## Biaxial strain in the (11-20) plane as a control of the mean nearest-neighbour distance in NbCrCN (P3m1)

We determine the biaxial strain in the (11-20) plane at which the mean nearest-neighbour distance of NbCrCN (P3m1) reaches 2.0954 Å, within 0.0006 Å, using r2SCAN calculations in VASP 6.6.1. Calculations are available only at 0, +1, +2 and +3 %.

The first run, at +2 %, gives 2.1037 Å. It is known that stretching a crystal usually moves its atoms apart. As the result was too high, the search moved to 0 % and obtained 2.0950 Å. The target of 2.0954 Å is thus met within the tolerance, and the search stops here. Exactly 2.0954 Å would follow at about +0.09 %, by interpolation between the runs.